# Screening crystals that contain arsenic for a specified band gap

The aim is to identify, among 10 crystals that contain arsenic, a crystal whose band gap is 1.144 eV to within 0.050 eV. Candidates are calculated one after another with PBEsol using ABINIT. The geometries used here were obtained from an earlier relaxation with LDA.

Listed below is the mean atomic mass of each candidate, which is known beforehand.

```
candidate            mean atomic mass (u)
BaPtAs (P6_3/mmc)                   135.8
GaAs (Pa-3)                          72.3
In3AsP2 (P3m1)                       80.2
Ga5AsP4 (R3m)                        54.7
BaSrPt2As2 (P-3m1)                  127.5
AlGaIn2As4 (Pmm2)                    78.3
Al2Ga3Sb3As2 (R3m)                   77.8
AlGaIn2As2P2 (Pmm2)                  67.3
AlAs (Pa-3)                          51.0
Al2Ga3As2P3 (R3m)                    50.6
```

The search draws on a tendency seen in earlier results for crystals that contain arsenic, where those with a higher mean atomic mass mostly have a smaller band gap. Calculated first, AlGaIn2As2P2 has a band gap of 0.769 eV. Too low, so the search moves to a lower mean atomic mass. Al2Ga3As2P3, with 50.6 u, gives 1.151 eV. The result is close enough to 1.144 eV, so this is the crystal that was looked for. The search took two runs.